**Searching films with (10-10) faces for a given electron affinity**

There are 16 films with (10-10) faces to choose from, and the goal is an electron affinity of 2.65 eV within 0.10 eV. Candidates are calculated in turn with LDA in SIESTA. Before these calculations, the structures had been relaxed with PBEsol. Earlier calculations give the band gap for every candidate, listed below.

| candidate | crystal structure | film | band gap (eV) |
|---|---|---|---|
| CaLiP(10-10) | P-62m | 18.0 Å | 1.2 |
| GaN(10-10) | wurtzite | 5.5 Å | 2.0 |
| Mg2Zn3CdO6(10-10) | P31m | 14.9 Å | 1.5 |
| AlN(10-10) | wurtzite | 13.5 Å | 2.8 |
| SiGe3(10-10) | P6_3mc | 6.9 Å, H-capped | 1.1 |
| MgSe(10-10) | wurtzite | 14.6 Å | 2.6 |
| SiGe5C6(10-10) | P31m | 4.8 Å | 0.2 |
| NaLi2H3(10-10) | P-3m1 | 5.3 Å | 2.5 |
| ScInN2(10-10) | R-3m | 3.8 Å | 0.5 |
| CdPb2SeS2(10-10) | P-3m1 | 14.2 Å | 0.8 |
| HfTiC2(10-10) | R-3m | 3.6 Å | 0.4 |
| Al5GaN6(10-10) | P31m | 14.1 Å | 3.1 |
| GeC(10-10) | wurtzite | 8.4 Å, H-capped | 2.7 |
| HgS(10-10) | P6_3mc | 3.6 Å | 0.8 |
| Li2ZrF6(10-10) | P-31m | 17.2 Å | 6.7 |
| ZnTe(10-10) | P6_3mc | 3.7 Å | 2.1 |

Earlier results for films with (10-10) faces show that those with a larger band gap mostly have a smaller electron affinity. That guides the choice of the next candidate. Starting with ScInN2(10-10), the calculated electron affinity is 4.02 eV. To bring the value down, the next candidate has a larger band gap: MgSe(10-10) (2.6 eV). The result is 3.88 eV. That is too high, so the next pick has a larger band gap: Al5GaN6(10-10), with 3.1 eV. It gives 3.06 eV. The result is above the target, so I moved to a crystal with a larger band gap, namely Li2ZrF6(10-10) at 6.7 eV. It gives 2.25 eV. The closest we got was 2.25 eV for Li2ZrF6(10-10). Based on the computed values and the rule the search followed, the band gap we are looking for should lie between 3.1 eV and 6.7 eV. There is no untried candidate in that range, so the search stops here.